Our goal is a crystal with a band gap of 2.34 eV, within 0.10 eV, chosen from 9 crystals that contain zirconium. The calculations use PBE+D3(BJ) in GPAW, and we run them for one candidate at a time.

Here are the candidates together with their mean nearest-neighbour distances, taken from earlier calculations.

| candidate | mean nearest-neighbour distance (Å) |
|---|---|
| ZrSnS4 (P-3m1) | 2.57 |
| ZrTiSe4 (P-3m1) | 2.61 |
| ZrTiCl8 (P2) | 2.33 |
| ZrSnO4 (P-3m1) | 2.11 |
| ZrTi2SnS8 (Pm) | 2.45 |
| Zr2SeS3 (Cm) | 2.54 |
| ZrO2 (CdI2 type) | 2.11 |
| Zr2TiSe2S4 (P-3m1) | 2.54 |
| ZrSnSe4 (P-3m1) | 2.70 |

Earlier calculations on crystals that contain zirconium show a trend that guides our choice: crystals of this kind with a larger mean nearest-neighbour distance mostly have a smaller band gap.

We begin the search with ZrO2. The result is 3.99 eV.

The result is above the target. Moving to a larger mean nearest-neighbour distance leads to ZrTiCl8, whose mean nearest-neighbour distance is 2.33 Å. The calculation gives 2.43 eV.

This lies close enough to 2.34 eV, so the search ends with this crystal after two runs.